# Determination of the pressure at which InN (wurtzite) attains a specified volume per atom

The pressure at which the volume per atom of InN (wurtzite) reaches 14.2 Å³, within 0.1 Å³, is sought. It is determined by calculations with MACE-MPA-0 in MACE. No settings other than 0, 5, 10, 15 and 20 GPa are available for runs.

The first run, at 0 GPa, gives 16.2 Å³. So far the value is too high. It is known that pressure lowers the volume per atom, and the search is therefore moved to 10 GPa, where 15.0 Å³ results. From a straight line through the two latest points, the target is expected at about 16.7 GPa. A run at 15 GPa, the nearest possible setting, gives 14.6 Å³. On a straight line through the last two results the target lies near 20.0 GPa. This is approximated by 20 GPa, which gives 14.2 Å³. The tolerance is met, and no further runs are needed. In all, four runs were made.